## Screening crystals that contain indium for a given volume per atom

One candidate at a time, rVV10 calculations in VASP give the volume per atom of 10 crystals that contain indium, until one reaches 31.55 Å³ within 0.30 Å³.

Each candidate's mean atomic mass is already available, as listed here.

| candidate | mean atomic mass (u) |
|---|---|
| HfIn3N4 (Pm-3m) | 72 |
| InBiSe3 (R3m) | 112 |
| InSbTe2Se (R3m) | 114 |
| InBiTe3 (R3m) | 141 |
| AlGaIn2Se4 (I-42m) | 80 |
| In4Sb3N (P-43m) | 105 |
| InBiS3 (R3m) | 84 |
| AlInTe2Se (R3m) | 95 |
| InCuS (Pma2) | 70 |
| InGeSb3S7 (P3m1) | 65 |

Among crystals that contain indium, a higher mean atomic mass has mostly gone with a larger volume per atom in earlier results, and the search uses this.

We begin with HfIn3N4. Its volume per atom comes out as 13.41 Å³.

Since the value falls short of the target, InBiTe3 follows, with a higher mean atomic mass of 141 u. It yields 34.61 Å³.

This is too high, so a crystal with a lower mean atomic mass is next: InSbTe2Se, with 114 u. It gives 31.53 Å³.

Its value matches the target of 31.55 Å³ within the tolerance, so this is the crystal the search looked for.